Among 10 crystals of space group Cm, we look for one with a band gap of 4.2 eV, within 0.1 eV. The band gap is calculated with r2SCAN using VASP, for one candidate after another. These calculations start from structures that had been relaxed with PBEsol, not with the method used for the values themselves.

We start from the mean atomic mass, which is known for all candidates. It is listed here:

| candidate | mean atomic mass (u) |
|---|---|
| Bi2Sb2Te3S3 | 114 |
| Na2BrClO6 | 26 |
| SiGe3 | 61 |
| Al3Ga3Sb2P4 | 55 |
| In4NiAg6Au | 114 |
| Ge2BiSbSe5 | 97 |
| Ge3Sn | 84 |
| MgZn2CdS4 | 49 |
| Al7InSb2As2P4 | 51 |
| CdHgS2 | 94 |

In earlier results for crystals of space group Cm, the mean atomic mass and the band gap have mostly moved in opposite directions, so that a higher mean atomic mass usually means a smaller band gap. We follow this pattern when choosing the next candidate.

The first candidate is Al7InSb2As2P4, with a band gap of 1.0 eV. As the value falls short of the target, a crystal with a lower mean atomic mass is chosen next. This is Na2BrClO6, at 26 u, and the result is 4.2 eV. With this result the search ends: this crystal is the one that was looked for.